### The Young's modulus across crystals that contain aluminium: looking for a given value

The goal is to find which of 14 crystals that contain aluminium has a Young's modulus of 180.1 GPa, within 10.0 GPa. The Young's modulus is calculated with r2SCAN in VASP 6.6.1, one candidate at a time. We begin with known values. The following table gives the volume per atom of each candidate from earlier calculations.

| candidate | volume per atom (Å³) |
|---|---|
| BaAlGa (P-6m2) | 30.0 |
| Al2SbAs (P-3m1) | 20.7 |
| TiAl (P4/mmm) | 16.0 |
| Al2In2BiAs3 (Pm) | 27.7 |
| AlGaBiAs (I2_12_12_1) | 27.0 |
| AlCd2CuSe4 (I-4) | 25.0 |
| HfAl3 (Cu3Au type) | 16.7 |
| AlGaPN (Pmm2) | 15.1 |
| ZrAlC2 (P4/mmm) | 11.7 |
| Al3GaOs2 (C2) | 13.9 |
| Al4Sb3P (P-43m) | 27.0 |
| Al6AsN5 (P31m) | 11.9 |
| AlInSbP (R3m) | 27.5 |
| AlInB2N4 (P-4m2) | 9.0 |

The choice of candidate follows earlier results. For crystals that contain aluminium, the Young's modulus mostly falls as the volume per atom rises.

1. The first candidate is AlInB2N4. Its Young's modulus comes out as 362.4 GPa.
2. This is too high. The next choice is Al2SbAs, which has a larger volume per atom of 20.7 Å³. Its result is 76.0 GPa.
3. A straight line through the last two results puts the target at a volume per atom of about 16.4 Å³. Of the remaining candidates, HfAl3 comes nearest, with 16.7 Å³. It gives 180.9 GPa.

The result lies within the tolerance. This crystal is the answer, found after three runs.